## Finding the pressure that gives Sr2VInS6 (Pmm2) the lattice parameter a we want

The question here is at which pressure the lattice parameter a of Sr2VInS6 (Pmm2) reaches 4.360 Å, within 0.001 Å. We'll answer it with PET-OMAD-S calculations in UPET 0.3.1. The runs are limited to 0, 2, 4 and 8 GPa, with nothing in between.

We start at 0 GPa and get 4.356 Å. Too low on the first try, and that was at the end of the range, so there is nothing further in that direction. We go to 4 GPa, which comes out at 4.379 Å.

Somewhere between 0 GPa and 4 GPa is where we want to be. At 2 GPa, which lies in that range, we get 4.360 Å. So we're within the tolerance, and that ends the search.

Putting all of those runs in one place, in order, gives the following table.

| pressure (GPa) | a (Å) |
|---|---|
| 0 | 4.356 |
| 4 | 4.379 |
| 2 | 4.360 |